The task is to find, among 13 crystals of space group P3m1, one whose maximum zone-centre phonon frequency without LO shift is 349 cm⁻¹, within 9 cm⁻¹. Candidates are calculated one after another with PBE+D3(BJ) in CP2K. Earlier calculations give the following values of mean nearest-neighbour distance for the candidates:

\begin{tabular}{lr}
\hline
candidate & mean nearest-neighbour distance (Å) \\
\hline
Cd2TeS & 2.61 \\
GaInN2 & 2.01 \\
GeSeS & 2.49 \\
In4Sb3P & 2.73 \\
Al3As2P & 2.41 \\
Cd2AsCl & 2.63 \\
GaIn2Sb3 & 2.76 \\
GaInAs2 & 2.52 \\
AlInSbP & 2.49 \\
GaInSb2 & 2.72 \\
SiGe3 & 2.43 \\
Al2GaSb2As & 2.56 \\
GaInP2 & 2.43 \\
\hline
\end{tabular}

Earlier results for crystals of space group P3m1 show that those with a larger mean nearest-neighbour distance mostly have a lower maximum zone-centre phonon frequency without LO shift. We use this to guide the choice. For Cd2AsCl, the first crystal calculated, the maximum zone-centre phonon frequency without LO shift is 206 cm⁻¹. The result is below the target, which points to a crystal with a smaller mean nearest-neighbour distance. For SiGe3, with a mean nearest-neighbour distance of 2.43 Å, the value obtained is 397 cm⁻¹. The value is above the target. A larger mean nearest-neighbour distance is therefore sought, and GaInAs2 (2.52 Å) is calculated next, giving 243 cm⁻¹. Because the result is too low, GeSeS is calculated next. Its mean nearest-neighbour distance of 2.49 Å is smaller, and it yields 351 cm⁻¹. This crystal meets the target, and the search ends after four runs.